Locating a target band gap for CuI (zinc blende) by scanning the volume per atom

We determine the volume per atom at which the band gap of CuI (zinc blende) reaches 1.22 eV within 0.03 eV, using RPBE+D3(BJ) calculations in VASP. Runs are available at 23.64, 26.188, 26.951 and 28.417 Å³ and at no intermediate values.

We start at 26.951 Å³ and obtain 1.37 eV. Above target after one run, the search continues at 26.188 Å³, with a result of 1.45 eV. From a straight line through the two latest results, the target lies near 28.38 Å³. We use 28.417 Å³, the closest setting, and obtain 1.23 eV. Agreement with the target of 1.22 eV is within the tolerance, which concludes the search after three runs.